The target is a volume per atom of 12.6 Å³ for TiNb2MoC2 (Cm), with a tolerance of 0.1 Å³. We vary the biaxial strain in the (001) plane and calculate each setting with PBEsol in VASP 6.6.1. We can run the calculation at -4.5, -3, -1.5 and 0 %, and at no other setting.

We start at 0 % and obtain 13.1 Å³. The result so far is too high, and stretching a crystal usually gives it more volume. On that basis the search continues with −3 %, which returns 12.8 Å³.

A straight line through the last two runs reaches the target at about −5.0 %. The nearest available setting is −4.5 %, which gives 12.6 Å³. The result lies within the tolerance, which completes the search after three runs.

The table below lists all of the runs described above, in the order in which they were made.

```
strain (%)  volume per atom (Å³)
0                           13.1
−3                          12.8
−4.5                        12.6
```